Tuning the lattice parameter a of KAlMo2O8 (P-3m1) by pressure

At which pressure does the lattice parameter a of KAlMo2O8 (P-3m1) come to 5.5375 Å, within 0.0050 Å? I used optB88-vdW calculations in SIESTA 5.4.2 to find out. My runs can be set up at 0, 1.5, 3, 4.5 and 6 GPa and nowhere else.

The first run, at 0 GPa, gives 5.6075 Å. The current value is too high. From physics, pressure usually shortens the lattice parameters. The next setting is therefore 1.5 GPa, and there the value is 5.5786 Å. Taking the last two runs and joining them by a straight line gives about 3.6 GPa for the target. Running 3 GPa, the closest available, gives 5.5522 Å. A straight line through the last two runs reaches the target at about 3.8 GPa. The nearest setting available is 4.5 GPa, which gives 5.5275 Å. Neither 3 GPa nor 4.5 GPa gives a result within the tolerance, although 5.5375 Å lies between the two, and no setting lies between them. I report 4.5 GPa as the closest, at 5.5275 Å. A straight line through both results meets 5.5375 Å at about 3.9 GPa.